The goal is a volume per atom of 20.45 Å³ for VBiS4 (P2/m), with a tolerance of 0.04 Å³. We vary the biaxial strain in the (100) plane and calculate each case with PBE+D3(BJ) in VASP 6.6.1. The available settings are limited to 0, +1, +2 and +3 %. Other settings cannot be computed.

The first run, at 0 %, gives 20.20 Å³. Here the result is too low. Since stretching a crystal usually gives it more volume, we can tell where to look rather than guess. The next run uses +1 %, and it yields 20.45 Å³. This meets the target of 20.45 Å³ within the tolerance. The search took two runs.